A target bulk modulus of 181.6 GPa, with a tolerance of 0.6 GPa, is set for TiSiC2 (R3m). The required strain along [1-100] under uniaxial stress is located by calculations with PBEsol in Quantum ESPRESSO. No settings other than -1, 0, +1 and +2 % can be used for runs.

The first run, at 0 %, gives 189.7 GPa. The value lies above the target. To establish the direction, a further run is made at -1 %, which gives 193.4 GPa. The last two runs, joined by a straight line, point to about +2.2 %. The nearest setting that can be used is +2 %, where 181.9 GPa is found. The result is close enough to 181.6 GPa, so the search is ended. In total, three runs were made.